Among 11 crystals that contain zinc, a crystal with an elastic constant C44 of 88.3 GPa, within 3.0 GPa, was sought by calculating the elastic constant C44 of one candidate after another with PBEsol in Quantum ESPRESSO 7.5.

The table below lists the candidates together with their volume per atom, taken from earlier calculations.

```
candidate,structure,volume per atom (Å³)
ZnAlCo,half-Heusler,14.4
ZnNiAu2,P4/mmm,14.3
NbZn3,Cu3Au type,14.5
ZnPd,P4/mmm,13.7
HfZnAu2,Heusler,17.1
CsZnF3,cubic perovskite,14.8
MgZnCd2S4,P3m1,22.8
LiZnP,half-Heusler,15.2
ZnCdSeS,P3m1,23.4
ZnCoRuGe,F-43m,12.3
Zn2TeS,P-4m2,23.3
```

For crystals that contain zinc, earlier calculations indicate that the elastic constant C44 is mostly lower where the volume per atom is larger. The search made use of this.

The initial candidate, LiZnP, has a calculated elastic constant C44 of 60.4 GPa. The result lies below the target, and the search moves to a smaller volume per atom. For ZnCoRuGe (12.3 Å³) the calculation yields 88.2 GPa. This crystal is therefore the one that was sought, and the search ended there.